For InP (zinc blende), which share of In replaced by Al gives a longitudinal speed of sound of 5.3 km/s, to within 0.2 km/s? Calculations with PBEsol, run in VASP 6.6.1, will tell us. Calculations can only be run at the following settings: 0, 25, 50, 75 and 100 %.

The first run, at 50 %, gives 5.9 km/s.

This is too high. With only one run it is not clear which way to go, so a second run is made at 75 %. It gives 6.7 km/s.

From a straight line through the two most recent points, the target lies near 31 %. At 25 %, the nearest available setting, the result is 5.3 km/s.

That is within the tolerance, so the search finishes after three runs.

The table below lists every run described above, in the order in which they were carried out.

```
share replaced (%)	longitudinal speed of sound (km/s)
50	5.9
75	6.7
25	5.3
```